At which strain along the line at right angles to a shortest lattice vector under uniaxial stress does BiSb3Te4Se2 (single layer) have a band gap of 0.76 eV? A deviation of up to 0.01 eV is accepted. The search uses r2SCAN+rVV10 calculations run in VASP. Structures were not relaxed in this step. They had been relaxed beforehand with PBEsol. Runs are possible only at the following settings: -0.8, 0, +0.8 and +1.6 %.

The first setting is 0 %. It yields 0.89 eV. This is above the target. A second point is needed to see the trend. It is taken at -0.8 % and gives 0.91 eV. The last change made things worse. The next setting, +0.8 %, lies in the opposite direction. It gives 0.83 eV. The last two results define a straight line. It meets the target near +2.20 %. The next run is at +1.6 %, the nearest available setting, and gives 0.76 eV. This lies within the tolerance. The search ends after four runs.